Runs with PBE+D3(BJ) in GPAW 26.7.0 search for the strain along [1-100] under uniaxial stress that brings the transverse strain of GaIn3Te2Se2 (P3m1) to −0.23 %, within 0.05 %. The available settings are -2, -1, +1 and +2 %, and nothing in between can be run.

A first calculation at −1 % returns 0.25 %. The value so far is too high. Since a crystal that is stretched in one direction usually shrinks across it, the next setting is +2 %. It gives −0.48 %. From the last two runs, a linear estimate gives roughly +1.0 %. +1 % is the nearest setting on offer, and it yields −0.24 %. That meets the target: +1 %, with −0.24 %, after three runs.